This work finds, by PBE calculations with Quantum ESPRESSO, the pressure for which the lattice parameter b of Mn2CoNi (Pmmm) equals 3.546 Å to within 0.003 Å. Within this study, simulations are restricted to 0, 4, 8 and 12 GPa.

At 12 GPa, the initial calculation yields 3.506 Å. Because pressure usually shortens the lattice parameters, a result that is too low points to 8 GPa as the next setting. This run gives 3.520 Å. From a straight line through the two latest results, the target lies near 0.6 GPa. We use 0 GPa, the closest setting, and obtain 3.552 Å. The target lies between the results at 0 GPa and 8 GPa, so 4 GPa is next. It gives 3.536 Å. Since neither 0 GPa nor 4 GPa gives a result within the tolerance, no setting is found, even though these neighbours bracket the target of 3.546 Å. The closest is 0 GPa, at 3.552 Å. By linear interpolation, the target corresponds to about 1.5 GPa.

Below, the runs appear in the order in which they were made.

| pressure (GPa) | b (Å) |
|---|---|
| 12 | 3.506 |
| 8 | 3.520 |
| 0 | 3.552 |
| 4 | 3.536 |